**Finding the biaxial strain in the (0001) plane at which GaInAsN (R3m) reaches a target volume per atom**

The target for GaInAsN (R3m) is a volume per atom of 18.998 Å³, within 0.050 Å³. The setting to find is the biaxial strain in the (0001) plane, and PBE calculations in VASP are used for it. The choice is limited to -3, -2, -1 and 0 %. Settings in between can't be run.

A first run at -2 % comes out at 19.122 Å³.

The value so far is too high. Since stretching a crystal usually gives it more volume, the next setting to try is -3 %. It gives 18.853 Å³. This search comes up empty. The results for -3 % and -2 %, which are next to each other, bracket 18.998 Å³, but neither is within the tolerance. -2 % gets closest, at 19.122 Å³. A straight line between them crosses the target at roughly -2.5 %.